Using revPBE+D3(BJ) in GPAW 26.7.0, the band gap is calculated candidate by candidate until one of the 11 crystals that contain magnesium comes within 0.2 eV of 1.4 eV. All structures were first relaxed with PBE, and these relaxed structures were used here. Below, each candidate is shown with its mean atomic mass, which is available in advance.

| candidate | structure | mean atomic mass (u) |
|---|---|---|
| MgCdO2 | Cm | 42.2 |
| BaLi2MgP2O8 | P-3 | 26.1 |
| CaLi2MgP2O8 | P-3 | 19.2 |
| Li2MgPbP2O8 | P-3 | 31.1 |
| SrLi2MgP2O8 | P-3 | 22.6 |
| Mg2ZnCdO4 | Pm | 36.3 |
| MgZnGeO4 | I2_12_12_1 | 32.3 |
| MgGeN2 | R-3m | 31.2 |
| MgSnAs2 | I-42d | 73.2 |
| MgZnCd2O4 | Cm | 47.3 |
| MgZnCd2O4 | Pm | 47.3 |

Among crystals that contain magnesium, a higher mean atomic mass has mostly gone with a smaller band gap in earlier results, and the search uses this as a guide.

A first calculation for BaLi2MgP2O8 yields a band gap of 5.9 eV.

With the result too high, MgZnCd2O4 (Pm) follows, having a higher mean atomic mass of 47.3 u. It gives 0.6 eV.

By a linear estimate from the last two results, the target corresponds to a mean atomic mass of about 44.1 u. Among those left, MgCdO2 is nearest with 42.2 u. It gives 1.1 eV.

Following a straight line through the previous two results, a mean atomic mass of about 39.1 u should hit the target. The candidate nearest to that is Mg2ZnCdO4 (36.3 u), giving 1.3 eV.

That is within the tolerance: the crystal sought is Mg2ZnCdO4, with 1.3 eV, found after four runs.